Finding the biaxial strain in the (001) plane that gives Cs2PtCl6 (Fm-3m) a target mean nearest-neighbour distance

At which biaxial strain in the (001) plane does the mean nearest-neighbour distance of Cs2PtCl6 (Fm-3m) reach 2.6119 Å, within 0.0003 Å? We answer this with PBEsol calculations in SIESTA. The available settings are -1.5, -0.75, 0, +0.75 and +1.5 %. No other settings can be run.

First run: +0.75 %, giving 2.6126 Å. The last result is too high, and stretching a crystal usually moves its atoms apart. The next setting is -0.75 %. It yields 2.6055 Å.

The target is bracketed by -0.75 % and +0.75 %. A run at 0 %, in between, gives 2.6118 Å. The target is met within the tolerance, and the search is complete.